The aim is to find the biaxial strain in the (110) plane at which YSc2InN4 (I-4m2) has a volume per atom of 13.20 Å³, within 0.03 Å³. Method: PET-OMat-S in UPET. The search is limited to -1.2, 0, +1.2 and +2.4 %, as runs at other settings are not possible.

Starting at −1.2 % gives 12.54 Å³. So far the result is too low. Because stretching a crystal usually gives it more volume, the search moves to 0 %, which gives 12.76 Å³. A straight line through the two latest runs points to about +2.4 %. The run at +2.4 %, closest to it, gives 13.22 Å³. The result lies within the tolerance, so no further run is needed.